Which of the point defects in crystals that contain germanium reaches the wanted substitution energy

The aim here is to find which of 13 point defects in crystals that contain germanium has a substitution energy of 1.074 eV within 0.070 eV, calculating the substitution energy with PBEsol in CP2K for one candidate at a time. For each candidate, the change in volume per atom is already known from previous calculations and is shown below.

```
candidate   crystal structure                                                                defect  change in volume (%)
Si5GeC4                    Cm                                             B-doped, cell of 30 atoms                 -2.35
SiGe2Sn                   R3m                                            Al-doped, cell of 28 atoms                 -1.83
SrLi2HfGe2              P-62m                                            As-doped, cell of 36 atoms                  0.08
Si4GeC3                 P-4m2                                             P-doped, cell of 32 atoms                  3.59
Ge3Sn                     R3m  Si-doped, +0.5% biaxial strain in the (0001) plane, cell of 28 atoms                 -0.28
Pt3SiGe                  Cmcm                                            Sn-doped, cell of 30 atoms                  1.28
Si2GeSn                  Pmm2                                            In-doped, cell of 24 atoms                  1.87
TiPdGe                  P-62m                                            Sn-doped, cell of 27 atoms                  2.26
Hf2Ge                  I4/mcm                                            As-doped, cell of 24 atoms                 -0.34
BaGeB2O6                  R-3                                             S-doped, cell of 40 atoms                  3.00
Si7Ge                   P-4m2      B-doped, −3% biaxial strain in the (001) plane, cell of 32 atoms                 -1.30
Si2Ge3Sn                 P3m1                                            As-doped, cell of 24 atoms                  0.39
Ge                   P4_32_12                                            Zn-doped, cell of 48 atoms                 -0.76
```

For point defects in crystals that contain germanium, previous results indicate that the substitution energy is mostly higher when the change in volume per atom is larger, and the search made use of this. For Sn-doped Pt3SiGe, the first candidate, the calculated substitution energy is 0.520 eV. To raise the value, the search moves to a larger change in volume per atom and takes Sn-doped TiPdGe (2.26 %), which gives 1.093 eV. This is the crystal that was sought, and the search ends here.